### NbW3C2N2 (Pmm2): biaxial strain in the (001) plane required for a given in-plane stress

The aim was to find the biaxial strain in the (001) plane at which the in-plane stress of NbW3C2N2 (Pmm2) reached 9.123 GPa, within 2.000 GPa. This was determined by calculations with PBEsol in VASP. The available settings were limited to -2, -1, +1 and +2 %, and no runs were made at other values.

Starting at -2 %, the calculation returned -19.160 GPa.

The value so far was too low. Since more stretching needs more tensile stress, the next run used -1 %, which gave -9.249 GPa.

A linear estimate from the last two runs gave about +0.9 %, and the calculation was therefore made at +1 %, the nearest setting, yielding 8.531 GPa.

With this value inside the tolerance, the search was complete after three runs.